# Search over shear strain between [11-20] and [0001] for a chosen band gap of SiC (P6_3mc)

This entry records a search over shear strain between [11-20] and [0001] for SiC (P6_3mc). The target is a band gap of 3.29 eV, within 0.02 eV, and each run is a GLLB-SC calculation in GPAW 26.7.0. I used structures relaxed with PBE as input for these calculations. The available runs cover 0, +1.8, +3.6 and +5.4 % and nothing in between.

Starting at 0 %, I obtain 3.38 eV. My first run used a setting at one end of the available range, and the value came out too high. That left only the settings on one side. I ran +3.6 % next, and it gave 3.15 eV. By a linear estimate from the last two runs, the target lies near +1.4 %. I run the closest available setting, +1.8 %, and get 3.29 eV. That is within the tolerance, so I ended the search here after three runs.